Search over biaxial strain in the (0001) plane for the target maximum zone-centre phonon frequency without LO shift of Ti2SnC (P6_3/mmc)

At what biaxial strain in the (0001) plane does the maximum zone-centre phonon frequency without LO shift of Ti2SnC (P6_3/mmc) reach 559 cm⁻¹, within 1 cm⁻¹? Calculations with PET-MAD-S 1.6 in UPET 0.3.1 were used to find out. Bear in mind that we can only look at -0.8, 0, +0.8 and +1.6 %, since those are the settings for which runs can be done here.

The search begins at 0 %, which gives 567 cm⁻¹. The value is above the target. With only one point the direction is not yet known, so we tried -0.8 % next and got 576 cm⁻¹.

A straight line through the last two runs reaches the target at about +0.71 %. The nearest available setting is +0.8 %, which gives 559 cm⁻¹. That is close enough to the target of 559 cm⁻¹, and the search ends.